Which of 14 films that contain nitrogen has an ionisation energy of 4.061 eV, within 0.100 eV? To answer this, the ionisation energy was calculated one candidate at a time using LDA in Quantum ESPRESSO. The mean nearest-neighbour distance of each candidate is already known from earlier calculations and is listed in the table below.

```
candidate            crystal structure                    film  mean nearest-neighbour distance (Å)
InN(10-10)                    wurtzite                  12.2 Å                                 2.09
Sc2AlN3(001)                      Cmcm                   8.7 Å                                 2.06
B2PN(11-20)                        R3m                   7.2 Å                                 1.62
Al2Ga5In3N10(11-20)                  –  8 Å, Al at the surface                                 1.90
YSc2AlN4(11-20)                    R3m                   7.9 Å                                 2.06
ScInN2(010)                       Pmmn                   6.8 Å                                 2.21
Sc2Ga5In3N10(11-20)                  –  8 Å, Sc at the surface                                 1.94
Si3N4(0001)                     P6_3/m                   4.3 Å                                 1.66
YSc5N6(100)                       C2/m                   9.6 Å                                 2.09
B5P3N2(110)                          –   8 Å, N at the surface                                 1.73
TaNO(001)                       P2_1/c                   7.6 Å                                 1.94
ScAlN2(110)                     P4/mmm                  10.7 Å                                 2.06
ScGaN2(11-20)                     R-3m                   4.6 Å                                 2.02
Y2Ga5In3N10(11-20)                   –   8 Å, Y at the surface                                 1.96
```

For films that contain nitrogen, earlier results indicate that a larger mean nearest-neighbour distance usually goes together with a lower ionisation energy. This helped in deciding which candidate to try.

1. I started with B5P3N2(110), and its ionisation energy comes out as 5.274 eV.
2. The result is too high, which points to a larger mean nearest-neighbour distance. The next candidate is therefore Sc2Ga5In3N10(11-20), with a mean nearest-neighbour distance of 1.94 Å, and it gives 4.598 eV.
3. The value is above the target, so the search moves to a candidate with a larger mean nearest-neighbour distance. This is ScGaN2(11-20), whose mean nearest-neighbour distance is 2.02 Å, and it gives 4.101 eV.

This meets the target of 4.061 eV within the tolerance, so the search ends with this crystal after three runs.